The exercise asked which of 10 crystals of four elements had a minimum direct gap of 1.352 eV, within 0.100 eV. The minimum direct gap was calculated with PBEsol+D3(BJ) in SIESTA 5.4.2, one candidate at a time. Earlier calculations had given the volume per atom for every candidate. These values are collected in the following table.

```
candidate           volume per atom (Å³)
Zn2CdHgS4 (P3m1)                  21.851
Zn2Al3InO8 (Cm)                   10.397
Al4SbAs2P (Amm2)                  23.465
NaZnHBr2 (Pmmm)                   18.789
Mg6Cd2SeS7 (Cm)                   23.247
CaCdS2O8 (Amm2)                   12.121
MgCdH4O4 (C2/m)                    8.388
GaCuTeS (R3m)                     21.906
Zn2HgTe2Se (I-4m2)                28.009
BaZnC2O6 (R-3m)                   11.896
```

Earlier data on crystals of four elements showed a larger volume per atom mostly paired with a smaller minimum direct gap. The next candidate was chosen with this in mind.

The first candidate was GaCuTeS, whose minimum direct gap came out as 0.704 eV. The last value fell short of the target, so NaZnHBr2, with its smaller volume per atom of 18.789 Å³, was calculated next, giving 2.438 eV. According to a straight line through the two latest points, the target corresponded to a volume per atom near 20.741 Å³. We chose Zn2CdHgS4, whose volume per atom of 21.851 Å³ came closest, and obtained 0.800 eV. The search was closed after three runs. Based on what had been computed and on the rule that steered the choice of candidates, a volume per atom between 18.789 Å³ and 21.851 Å³ was expected for the wanted crystal. No untried candidate fell between those bounds. The result nearest to the goal was 0.800 eV, obtained for Zn2CdHgS4.